I wanted to find out which of 10 crystals that contain silver had a formation energy of -0.3957 eV/atom, within 0.0300 eV/atom. The candidates were calculated one at a time with HSE06 in the unnamed plane-wave code.

Before the search, the mean nearest-neighbour distance of each candidate was collected from earlier calculations:

| candidate | structure | mean nearest-neighbour distance (Å) |
|---|---|---|
| AgSbS | Pnma | 2.4659 |
| InAg3 | I4/mmm | 2.9731 |
| In3Ag3TeSe5 | Cm | 2.7464 |
| InAg5 | R32 | 2.9544 |
| GaAg2BSe3S | P1 | 2.1920 |
| LiAgB2O4 | I-4 | 1.6750 |
| Al8AgAu4Pt3 | P1 | 2.5285 |
| AgAu | Pmmn | 2.8984 |
| Cu2AgSn | Amm2 | 2.7414 |
| AgPt5 | P4/mmm | 2.7650 |

Earlier results showed a trend for crystals that contain silver: those with a larger mean nearest-neighbour distance mostly had a higher formation energy. This guided which candidate was tried.

I started with InAg5, which gave -0.0555 eV/atom. To bring the value down, a candidate with a smaller mean nearest-neighbour distance was needed. The choice was Cu2AgSn, at 2.7414 Å, and its result was 0.0152 eV/atom. With Cu2AgSn, the value moved away from the target instead of toward it. This showed that the mean nearest-neighbour distance alone did not decide the result, and the search was continued. Because the result was too high, the search turned to a smaller mean nearest-neighbour distance. AgSbS, with a mean nearest-neighbour distance of 2.4659 Å, gave -0.1574 eV/atom. The last two results, joined by a straight line, pointed to a mean nearest-neighbour distance of about 2.0855 Å. The next candidate was therefore GaAg2BSe3S, with 2.1920 Å, and it gave -0.3933 eV/atom. This was the crystal that was being looked for, so the search ended.